Aim: find the biaxial strain in the (001) plane at which Al5Sb3Te3 (Pmm2) has a volume per atom of 30.622 Å³, within 0.020 Å³. The runs use PBEsol in Quantum ESPRESSO 7.5. Runs can only be done at 0, +0.5, +1 and +1.5 %. Nothing in between is available.

First run at 0 %: 30.312 Å³. +1 % was chosen next because stretching a crystal usually gives it more volume and the last value was too low. It comes out at 30.631 Å³. Inside the tolerance, so no further runs are needed. Two runs in all.